**Finding a crystal with a given formation energy among crystals of space group P3m1 that contain silver**

We had 15 crystals of space group P3m1 that contain silver and wanted one with a formation energy of 0.287 eV/atom, give or take 0.020 eV/atom. Each candidate took its own MACE-MPA-0 calculation in MACE, one after the other. The table below gave the volume per atom for every candidate, taken from earlier calculations.

| candidate | volume per atom (Å³) |
|---|---|
| LaAgSO | 22.2 |
| CuAgAu4Sn6 | 23.2 |
| CdAg2Sn | 21.5 |
| Li3Ag3AsP | 17.2 |
| Co4Ag5Sn3 | 16.5 |
| CuAgIrMo | 15.2 |
| CoCuAgIr | 14.1 |
| TiGa2Ag | 17.1 |
| CoNiAg | 13.4 |
| AlCuAg | 15.2 |
| CuAg2Sn | 18.8 |
| Co3CuAg2 | 13.7 |
| TiIn2Ag | 21.1 |
| AlCuAg2 | 16.0 |
| TiAl2Ag | 16.7 |

For crystals of space group P3m1 that contain silver, earlier results suggested that when the volume per atom was larger, the formation energy was mostly lower. That steered the choice.

We picked CoCuAgIr to start with, and it came out at 0.202 eV/atom.

Since the result was below the target, we moved to a smaller volume per atom and took Co3CuAg2 (13.7 Å³), which gave 0.275 eV/atom.

So this was the crystal we had been looking for.